Which of 10 films with (001) faces has an electron affinity of 4.1 eV, within 0.1 eV? We calculate the electron affinity one candidate at a time with PBE0@PBE in GPAW. All structures were relaxed with PBEsol before these calculations. From earlier calculations we already know the band gap of every candidate. The table collects these values.

```
candidate,crystal structure,film,band gap (eV)
WPbO4(001),I4_1/a,8.9 Å,4.983
Al4GeO8(001),C2/m,15.1 Å,4.634
SiGe(001),C2/m,"13.4 Å, H-capped",2.256
BiS2(001),C2/m,13.2 Å,2.418
AgAsO2(001),C2,18.9 Å,4.237
KCl(001),rock salt,6.2 Å,6.950
YNbO4(001),P2_1,15.8 Å,4.506
Ir2SbAsS2(001),P2_1,17.7 Å,1.704
AlN(001),rock salt,6.1 Å,5.029
ZnO(001),rock salt,10.7 Å,3.272
```

Among films with (001) faces, a larger band gap mostly goes with a smaller electron affinity, according to earlier results. This guides our choice of candidates. The first candidate is YNbO4(001), and its electron affinity comes out as 0.6 eV. We need a smaller band gap and take SiGe(001), with 2.256 eV. It returns 3.1 eV. The value lies below the target, so the next candidate has a smaller band gap: Ir2SbAsS2(001) at 1.704 eV, giving 4.1 eV. With this the target 4.1 eV is reached, and this crystal is our answer. The search uses three runs.